The aim is to find which of 15 crystals that contain selenium has a minimum direct gap of 0.40 eV, within 0.04 eV. The minimum direct gap is calculated for one candidate at a time with r2SCAN+D4 in the unnamed plane-wave code. Structural relaxation preceded these calculations and was performed with PBE+D3(BJ). The table below lists each candidate together with its mean atomic mass, which is already known.

| candidate | structure | mean atomic mass (u) |
|---|---|---|
| As2Se3 | C2/m | 77.4 |
| In8Se7S | Cm | 94.0 |
| Ga8Se7S | Cm | 71.4 |
| GaInSe2 | Pm | 85.6 |
| In2TeSe | Cm | 109.1 |
| In6Se5S | Cm | 93.0 |
| Ga6Se5S | Cm | 70.4 |
| Bi5SbTe8Se | Cm | 151.1 |
| CdSe5 | Pmn2_1 | 84.5 |
| Bi3AsTe3Se3 | R3m | 132.2 |
| Sb4Te2SeS3 | Pm | 91.7 |
| InBi3Te3Se3 | R3m | 136.1 |
| GaInSeS | P-6m2 | 73.9 |
| GaSb3Te2Se4 | Cm | 100.6 |
| GaIn3Se4 | P3m1 | 91.3 |

Earlier results for crystals that contain selenium show that a higher mean atomic mass mostly goes with a smaller minimum direct gap. This tendency guided the choice of candidates.

For the first candidate, GaInSeS, the minimum direct gap comes out as 1.03 eV. The value exceeds the target. The next candidate therefore has a higher mean atomic mass: Bi3AsTe3Se3, at 132.2 u, which gives 0.39 eV. This crystal is therefore the one sought.